## Mean nearest-neighbour distance of TaW7 (C2/m) as a function of biaxial strain in the (001) plane

The aim is to find the biaxial strain in the (001) plane for which TaW7 (C2/m) has a mean nearest-neighbour distance of 2.721 Å, to within 0.002 Å. Calculations with PBEsol, carried out in GPAW 26.7.0, serve this purpose. For this purpose, computations are limited to the values -2.25, -1.5, -0.75 and 0 %.

An initial calculation at −1.5 % yields 2.691 Å. It is known that stretching a crystal usually moves its atoms apart. As the value at this stage is too low, the search proceeds to −0.75 %, which gives 2.707 Å.

A straight line fitted to the last two values meets the target at approximately −0.09 %. The run at 0 %, the setting closest to this estimate, returns 2.722 Å. This agrees with the target within the tolerance, so no further calculation is required.